Which thickness of a film with (010) faces gives VWSi4 (Cmmm) a mean nearest-neighbour distance of 2.46 Å, within 0.01 Å? Runs with PBEsol in VASP 6.6.1 are carried out until this is settled. Only the settings 3.9, 7.8, 11.7 and 15.6 Å can be used in the calculations.

At 7.8 Å, the calculation yields 2.50 Å. Too high so far. To find out which way the value moves, we try 15.6 Å and obtain 2.53 Å. The value has moved the wrong way. Going to the other side, the run at 3.9 Å gives 2.47 Å. The result falls within the tolerance, and the search stops after three runs.